# Screening sheets that contain selenium for a chosen minimum direct gap

Which of 12 sheets that contain selenium has a minimum direct gap of 0.96 eV, within 0.04 eV? The minimum direct gap is calculated with optB88-vdW in CP2K, one candidate at a time. The mean nearest-neighbour distance of the candidates, taken from earlier calculations, is listed below.

| candidate | form | mean nearest-neighbour distance (Å) |
|---|---|---|
| BiSb3Se6 | single layer | 2.86 |
| InSbTe2Se | single layer | 2.98 |
| Al2SeS | 2 layers | 2.40 |
| SbAsTe2Se | single layer | 2.94 |
| Ge5Sn3Se5S3 | single layer | 2.59 |
| WSeS | single layer | 2.47 |
| Sb2Se3 | parallel, Se over Sb | 2.88 |
| Hf3Se5S | 2 layers | 2.63 |
| MoTeSe | single layer | 2.64 |
| PtSe2 | 2 layers | 2.55 |
| MoSeS | single layer | 2.48 |
| W2Se3S | single layer | 2.49 |

Among sheets that contain selenium, a larger mean nearest-neighbour distance mostly goes with lower values of minimum direct gap, according to earlier results. The search uses this. Calculated first, Hf3Se5S gives 1.43 eV. The value is too high, so BiSb3Se6 is tried next for its larger mean nearest-neighbour distance of 2.86 Å. It gives 1.04 eV. Linear estimate from the last two results: a mean nearest-neighbour distance of about 2.91 Å. Next is SbAsTe2Se, nearest at 2.94 Å, giving 0.93 eV. The search therefore ends here with the crystal sought.